From a set of 10 films with (10-10) faces, a crystal with an electron affinity of 1.86 eV, allowing a deviation of 0.10 eV, is to be found. Each candidate is calculated individually in GPAW 26.7.0 at the PBEsol level. Prior to these calculations, all structures were relaxed with r2SCAN. Below, each candidate is listed with its band gap from earlier calculations.

\begin{tabular}{lrrr}
\hline
candidate & crystal structure & film & band gap (eV) \\
\hline
BN(10-10) & wurtzite & 4.4 Å & 4.383 \\
KBiS2(10-10) & R-3m & 7.2 Å & 0.163 \\
Cd3TeSe2(10-10) & P6\_3mc & 11.4 Å & 0.915 \\
ZnO(10-10) & wurtzite & 11.4 Å & 0.862 \\
ZnHgS2(10-10) & P6\_3mc & 3.4 Å & 1.415 \\
MgCd5SeS5(10-10) & P31m & 6.2 Å & 2.155 \\
HgSe(10-10) & P3\_121 & 6.2 Å & 1.067 \\
ZnSe(10-10) & wurtzite & 6.9 Å & 1.895 \\
KAlMo2O8(10-10) & P-3m1 & 9.7 Å & 0.476 \\
CsCdBr3(10-10) & P6\_3/mmc & 6.6 Å & 3.185 \\
\hline
\end{tabular}

Candidates are selected using a trend found in earlier results for films with (10-10) faces: those with a larger band gap mostly have a smaller electron affinity.

For KBiS2(10-10), the first candidate, the calculated electron affinity is 4.24 eV.

This result is above the target, so a crystal with a larger band gap is taken next: MgCd5SeS5(10-10), whose band gap is 2.155 eV. It gives 4.03 eV.

The last result exceeds the target. A candidate with a larger band gap is therefore calculated: BN(10-10) (4.383 eV), which yields 1.36 eV.

This result is below the target, so a crystal with a smaller band gap is taken next: CsCdBr3(10-10), whose band gap is 3.185 eV. It gives 2.60 eV.

The search was ended at this stage. According to the guiding rule and the values computed so far, a band gap between 3.185 eV and 4.383 eV would be required. None of the untried candidates has a band gap in that range. The closest value, 1.36 eV, was obtained for BN(10-10).